Among 10 crystals that contain hafnium, I searched for one whose bulk modulus is 136.0 GPa to within 4.0 GPa. Each candidate was calculated separately with PET-MAD-S 1.6 in UPET.

For each candidate, the formation energy from earlier calculations is as follows.

| candidate | formation energy (eV/atom) |
|---|---|
| Hf2TaNbN4 (P3m1) | −1.61 |
| ZrHf2NbN4 (P-6m2) | −1.80 |
| HfTiGe2 (P2_1/m) | −0.64 |
| Hf3TiAl2C2 (P-3m1) | −0.79 |
| ZrHfNbN3 (Imm2) | −1.69 |
| HfGaN2F (P-6m2) | −1.39 |
| HfWCN (P4/mmm) | −0.74 |
| HfTiV2Si4 (Pmmm) | −0.33 |
| ZrHf2Ti2N5 (I4/mmm) | −1.92 |
| ZrHfRe4 (P6_3mc) | −0.42 |

Earlier results for crystals that contain hafnium link the two properties: a higher formation energy mostly means a lower bulk modulus. I pick the candidate accordingly.

I started with HfWCN and obtained 267.6 GPa. The result is above the target. Next came HfTiV2Si4, with a higher formation energy of −0.33 eV/atom, which gave 137.4 GPa. With this result inside the tolerance, I have found the crystal, after two runs.